A formation energy of −1.623 eV/atom is wanted, within 0.060 eV/atom. The candidates are 13 crystals that contain zirconium. Each is calculated in turn, with LDA in CP2K.

For each candidate, mean nearest-neighbour distance has already been calculated. The results are given in the table.

```
candidate    structure  mean nearest-neighbour distance (Å)
ZrSe2         fluorite                                2.799
Zr2CS         P6_3/mmc                                2.378
ZrSe2         P4_2/nmc                                2.657
ZrSn2Pb3O9        Amm2                                2.070
Zr4SeC2S         P-3m1                                2.395
ZrSeS             P3m1                                2.570
ZrNCl             R-3m                                2.306
ZrSi         rock salt                                2.650
Zr2Ti2Si3Ge         Pm                                2.516
ZrGeSb          P4/nmm                                2.808
ZrSiC2             R3m                                1.954
ZrTiSn2O6         P4mm                                2.014
ZrSiN2O             Cm                                1.764
```

Earlier results are available for crystals that contain zirconium. They show that those with a larger mean nearest-neighbour distance mostly have a higher formation energy, and the candidates are chosen accordingly.

1. The search begins with ZrSe2 (fluorite). It gives −1.078 eV/atom.
2. This is too high. So a crystal with a smaller mean nearest-neighbour distance is taken next: ZrSeS, with 2.570 Å. It gives −1.583 eV/atom.

This crystal meets the requirement. The search is finished after two runs.